Screening of crystals of space group P-43m for volume per atom

Which of 13 crystals of space group P-43m has a volume per atom of 8.13 Å³, within 2.00 Å³? The volume per atom is calculated for one candidate at a time with PBE in VASP.

Known values of mean atomic mass for the candidates are as follows.

| candidate | mean atomic mass (u) |
|---|---|
| Si3B4 | 18.21 |
| Be7S | 11.89 |
| CaTi3Se4 | 62.45 |
| Si4Se3 | 49.89 |
| Cs4In | 129.29 |
| Hf3SnS4 | 97.80 |
| AlPd4 | 90.53 |
| SnP4 | 48.52 |
| AlH5 | 5.34 |
| Mg4CdS3 | 38.23 |
| AlGa3Sb4 | 90.40 |
| Sr4Er | 103.55 |
| Zn4SeS3 | 54.58 |

The choice is guided by earlier results for crystals of space group P-43m, in which the volume per atom is mostly larger where the mean atomic mass is higher. For Zn4SeS3, the first candidate, the volume per atom comes out as 21.03 Å³. The value is too high. Mg4CdS3 is calculated next, because its mean atomic mass of 38.23 u is lower. The result is 25.78 Å³. Contrary to the rule of thumb, Mg4CdS3 departs further from the target, showing that mean atomic mass does not decide alone. To lower the result, Be7S, with a lower mean atomic mass of 11.89 u, is calculated next: 15.55 Å³. To lower the result, AlH5, with a lower mean atomic mass of 5.34 u, is calculated next: 6.83 Å³. This crystal meets the criterion, and the search concludes after four runs.